To find the thickness of a film with (11-20) faces that brings the band gap of MgZn3Se2S2 (P3m1) to 2.853 eV (within 0.030 eV), I ran a series of PBE calculations in the unnamed code. For this I'm restricted to runs at 4, 6, 8 and 10 Å.

My first run was at 8 Å, which gives 2.331 eV. That falls short of the target. With only one run the direction is unknown, so I checked 10 Å, which gives 2.174 eV. That moves the value the wrong way, so I went to 6 Å instead. The result is 2.406 eV. That step went the right way but not far enough, so I went further, to 4 Å. It gives 2.856 eV. This is close enough to 2.853 eV, so no further runs were needed.